### Finding the pressure that gives ScInCdO4 (R3m) a set minimum direct gap

SIESTA 5.4.2 calculations with PBEsol guide the search. The target is a minimum direct gap of 1.300 eV for ScInCdO4 (R3m), within 0.008 eV. We vary the pressure. Our data set gives results at 0, 2.5, 5, 7.5 and 10 GPa only.

We begin with 0 GPa. This gives 1.261 eV.

With the first run placed at the extreme end of the range and its result too low, the search could only move in one direction. 2.5 GPa was therefore tried next, giving 1.302 eV.

The result is within the tolerance, so no further run is needed.

To hit 1.300 eV exactly, the setting would be about 2.38 GPa, by interpolation between the runs.